We looked among 14 crystals that contain yttrium for one whose mean nearest-neighbour distance came to 2.87 Å, within 0.03 Å, calculating one candidate after another with r2SCAN in GPAW. Each candidate's mean atomic mass was already available and is listed below.

```
candidate   structure  mean atomic mass (u)
Y3Sc3FeSbP         Pm                    68
YScAlN3          Imm2                    34
YSb         CsCl type                   105
Cs2YAgBr6       Fm-3m                    94
YCu2Pb        Heusler                   106
YTaSi2         Pmc2_1                    82
YAlAs2           P3m1                    66
Y2CdP2Br2         R3m                    73
YCl3        ReO3 type                    49
Y3TlP4          Pm-3m                    74
Cs2NaYF6        Fm-3m                    49
Y2MgAg2Sn        P3m1                    89
Y3InN4           C2/c                    55
YIr         CsCl type                   141
```

Previous calculations on crystals that contain yttrium had shown a tendency for the mean nearest-neighbour distance to be larger when the mean atomic mass was higher. That tendency guided which candidate came next.

The search began with Cs2NaYF6, which gave 2.39 Å.

Too low, and the search moved to a higher mean atomic mass, choosing Y2MgAg2Sn (89 u), which gave 2.88 Å.

This was the crystal in question, since its value lay within the tolerance of the target.